Setting the volume per atom of VPb2SbO6 (Amm2) by varying the biaxial strain in the (100) plane

Calculations with PBE in the unnamed code are used to find the biaxial strain in the (100) plane at which the volume per atom of VPb2SbO6 (Amm2) equals 20.113 Å³ within 0.040 Å³. Only the settings 0, +0.75, +1.5 and +2.25 % are available for calculation, and no values in between can be run.

At 0 %, the first calculation gives 19.396 Å³.

It is known that stretching a crystal usually gives it more volume. Because the current value is too low, the next run used +0.75 % and obtained 19.633 Å³.

A linear estimate puts the target at roughly +2.27 %, so the next run is at +2.25 %, the closest setting. It gives 20.103 Å³.

This is within the tolerance. The search is complete after three runs.